Finding the biaxial strain in the (001) plane that gives CaIrO3 (Cmcm) the wanted mean nearest-neighbour distance

Which biaxial strain in the (001) plane gives CaIrO3 (Cmcm) a mean nearest-neighbour distance of 2.072 Å, within 0.001 Å? Calculations with PBEsol in Quantum ESPRESSO will tell us. Our options for the calculation are -0.8, 0, +0.8 and +1.6 %. Any answer has to be one of these.

We start at 0 % and get 2.063 Å.

With the value too low, and given that stretching a crystal usually moves its atoms apart, the next setting to try is +1.6 %. It gives 2.072 Å. That is within the tolerance, so we stop.